# Crystals of space group C2 that contain phosphorus: selection of a crystal with a given shear modulus

The aim is to identify which of 10 crystals of space group C2 that contain phosphorus has a shear modulus of 35 GPa, within 3 GPa. The shear modulus is calculated for one candidate at a time with PET-MAD-S 1.6+D3(BJ) in UPET.

The formation energy of each candidate is known from earlier calculations and is listed below.

\begin{tabular}{lr}
\hline
candidate & formation energy (eV/atom) \\
\hline
AlGa3In2P6 & -0.485 \\
Nb4As3P & -0.904 \\
AlIn3Sb2P2 & -0.256 \\
Ta3NbP4 & -1.082 \\
TaNbP2 & -1.108 \\
Ga3In2P5 & -0.443 \\
Al7InAs2P6 & -0.635 \\
AlIn7As2P6 & -0.398 \\
TaNb3P4 & -1.126 \\
Ga2In2Sb3P & -0.231 \\
\hline
\end{tabular}

In earlier results for crystals of space group C2 that contain phosphorus, the formation energy and the shear modulus mostly move in opposite directions: a higher formation energy goes with a lower shear modulus. This trend is used in selecting the next candidate.

The search begins with Nb4As3P, giving 95 GPa.

As the last result is too high, AlIn3Sb2P2, with a higher formation energy (-0.256 eV/atom), was calculated next and gave 26 GPa.

A linear estimate from the last two points places the target near a formation energy of -0.341 eV/atom. The closest remaining candidate is AlIn7As2P6, at -0.398 eV/atom, which yielded 31 GPa.

A straight line through the last two results put the target at a formation energy of about -0.512 eV/atom. Of the remaining candidates, AlGa3In2P6 came nearest (-0.485 eV/atom) and gave 42 GPa.

Joining the last two results by a straight line, the target corresponds to a formation energy of approximately -0.430 eV/atom. The calculation for Ga3In2P5, the nearest remaining candidate at -0.443 eV/atom, gave 42 GPa.

After five runs, the search was concluded. According to the guiding rule and the values computed so far, a suitable crystal would be expected to have a formation energy in the range from -0.443 eV/atom to -0.398 eV/atom. None of the remaining candidates lies in this range. Of the crystals examined, AlIn7As2P6 came closest, with 31 GPa.